For GaAs (zinc blende), I look for the shear strain ε_xy that brings the shortest interatomic distance to 2.454 Å, with a tolerance of 0.001 Å. Each run is an r2SCAN calculation in the unnamed code. The settings at which I am able to carry out runs are 0, +0.29, +0.57, +0.86, +1.14, +1.43, +1.71 and +2 %.

The first run, at +1.14 %, gives 2.445 Å. Since the result lies below the target and one run says nothing about the direction, I add a run at +1.71 %, which gives 2.441 Å.

A straight line through the last two runs reaches the target at about −0.14 %. The nearest setting available is 0 %, which gives 2.454 Å. This result lies within the tolerance of the target value, so no further run is needed.